To find the pressure that gives TiWO5 (Pm) a density of 6.439 g/cm³ within 0.010 g/cm³, I ran PBEsol calculations in Quantum ESPRESSO 7.5. The setup allows runs at 0, 2.5, 5 and 7.5 GPa and at no other settings.

The first run, at 0 GPa, gives 6.234 g/cm³. The value so far is too low. Since pressure raises the density, the next run was 5 GPa, which gave 6.436 g/cm³. That is within the tolerance of the target, so the search ends here.